We look for the biaxial strain in the (0001) plane at which KBrO3 (R3m) has a band gap of 4.20 eV, within 0.01 eV. The runs use r2SCAN+D4 in VASP. All crystal structures had been relaxed with r2SCAN before these calculations. We can only run the calculations at 0, +1.2, +2.4 and +3.6 %.

A first calculation at 0 % returns 4.06 eV. The first run used an end setting and gave a value that was too low. Only settings on one side remain. The next is +1.2 %, which gives 4.12 eV. The linear estimate is about +2.8 %. We use +2.4 %, the nearest setting, and obtain 4.18 eV. Still short of the target. We go on to +3.6 %, which gives 4.25 eV. Between +2.4 % and +3.6 % there is no further setting to try. Their results enclose the target of 4.20 eV, yet neither meets the tolerance. The best is +2.4 %, at 4.18 eV. A linear estimate puts the target at about +2.7 %.